Using rev-vdW-DF2 in VASP 6.6.1, we calculated the gap between filled and empty levels of one candidate at a time, looking among 11 tungsten-doped crystals for a value of 0.305 eV within 0.030 eV.

The change in volume per atom of each candidate was already known from earlier calculations and is listed below.

```
candidate  crystal structure                                                             defect  change in volume (%)
ReNCl4                    I4                                          W-doped, cell of 24 atoms                 -0.12
MoTeSe                 P-6m2                                          W-doped, cell of 24 atoms                  0.12
ZrSe2              CdI2 type                                          W-doped, cell of 27 atoms                 -3.10
Mo4Te7Se                P3m1                                          W-doped, cell of 36 atoms                  0.01
MoSe2               P6_3/mmc                                          W-doped, cell of 24 atoms                  0.10
Mo2SeS3                 Imm2                                          W-doped, cell of 24 atoms                  0.15
Mo4Se5S3                P3m1                                          W-doped, cell of 36 atoms                  0.06
SnSe2              CdI2 type                                          W-doped, cell of 27 atoms                 -1.70
MoTe2               P6_3/mmc  W-doped, +1% biaxial strain in the (0001) plane, cell of 24 atoms                  0.02
Mo4Se7S                 P3m1                                          W-doped, cell of 36 atoms                  0.06
MoO3                  P2_1/m                                          W-doped, cell of 32 atoms                 -0.11
```

For tungsten-doped crystals, earlier results indicated that a larger change in volume per atom mostly went with a larger gap between filled and empty levels. We used this to choose among the candidates.

The search started with W-doped MoSe2. Its gap between filled and empty levels was 0.819 eV. Being too high, the result led to the choice of W-doped SnSe2, a crystal with a smaller change in volume per atom of -1.70 %, which yielded 0.000 eV. The last value fell short of the target, so W-doped ReNCl4, with its larger change in volume per atom of -0.12 %, was calculated next, giving 0.000 eV. Since the value was below the target, the search moved to a larger change in volume per atom with W-doped Mo4Se5S3, at 0.06 %, which gave 0.308 eV. With the value inside the tolerance around the target of 0.305 eV, this crystal was the answer, found after four runs.